### Locating a prescribed band gap among crystals that contain cadmium

Of 8 crystals that contain cadmium, one with a band gap of 0.699 eV, within 0.090 eV, is sought. Each candidate is calculated in turn with HSE06 in VASP. Structural relaxation was done separately, with PBE.

The table gives the known mean atomic mass of each candidate.

| candidate | structure | mean atomic mass (u) |
|---|---|---|
| CdF2 | rutile | 50.14 |
| ZnCd2S3 | P3m1 | 64.40 |
| CdHgS2 | R3m | 94.28 |
| CdHg2Te3 | P3m1 | 149.40 |
| MgZnCd2Sn4O12 | R3 | 49.07 |
| ZnBe2Cd3Se5S | P3m1 | 70.63 |
| MgCdHg2Te3S | Pm | 119.09 |
| ZnCd3Hg2Se5S | P3m1 | 102.56 |

In earlier results for crystals that contain cadmium, the band gap is mostly smaller where the mean atomic mass is higher. This is used to select among the candidates.

Run 1, ZnCd2S3: 2.249 eV. Too high. Next candidate, higher in mean atomic mass: ZnCd3Hg2Se5S (102.56 u), with 0.644 eV. This crystal is the one sought, and the search ends.